### Screening crystals that contain zinc for a target Young's modulus

In this exercise, we search 16 crystals that contain zinc for one with a Young's modulus of 221 GPa, to within 7 GPa. Each candidate is calculated separately with MACE-MPA-0 in MACE 0.3.16.

The following table shows the formation energy for all candidates, known from earlier calculations.

| candidate | formation energy (eV/atom) |
|---|---|
| ZnCdHgSe3 (P3m1) | −0.50 |
| MgZnO2 (P3m1) | −2.17 |
| MgZn4O5 (R-3m) | −1.71 |
| Zn6Te5S (P31m) | −0.54 |
| ZnAl3GaCdO8 (P-1) | −2.32 |
| EuZn2SeC (P3m1) | −0.23 |
| Zn2CuO3 (P6_3mc) | −1.21 |
| ZnCd2NiSe4 (Pm) | −0.44 |
| Mg8ZnCdO10 (P2/m) | −2.50 |
| Mg3ZnO4 (P3m1) | −2.46 |
| Zn3Ni3Sn2 (Pmm2) | −0.06 |
| ZnAu2Sn2Pb (R3m) | −0.12 |
| MgZn4CuO6 (P3m1) | −1.59 |
| ZnNi2Pt3 (C2/m) | −0.24 |
| Ca2Zn2CdO5 (R3m) | −1.97 |
| Zn2GeO4 (I-42d) | −1.70 |

Earlier results tell us something useful here: among crystals that contain zinc, the Young's modulus is mostly lower when the formation energy is higher. The choice of candidates follows this trend. Starting with Ca2Zn2CdO5, we get a Young's modulus of 53 GPa. The value is too low, so we choose Mg8ZnCdO10, which has a lower formation energy of −2.50 eV/atom. The calculation gives 220 GPa. This lies within the tolerance of the target, so we have found our crystal.